So here's the problem: for ScInN2 (R-3m), what biaxial strain in the (0001) plane gives an in-plane stress of −2.94 GPa, to within 0.70 GPa? We'll work it out with PET-OMat-S+D3(BJ) calculations in UPET. Runs exist for -1.6, -0.8, +0.8 and +1.6 %. Those are the only settings we can pick from.

The first run, at +0.8 %, gives 3.15 GPa. The current value is too high. It is known that more stretching needs more tensile stress. Following that, the next setting is −1.6 %, with a result of −6.97 GPa.

A linear estimate from the last two points puts the target near −0.64 %. So we go to −0.8 %, the closest available setting, and get −3.36 GPa. This result is within the tolerance, which ends the search.

The runs from the steps above are collected in the table below, in order.

```
strain (%)  in-plane stress (GPa)
0.8                          3.15
−1.6                        −6.97
−0.8                        −3.36
```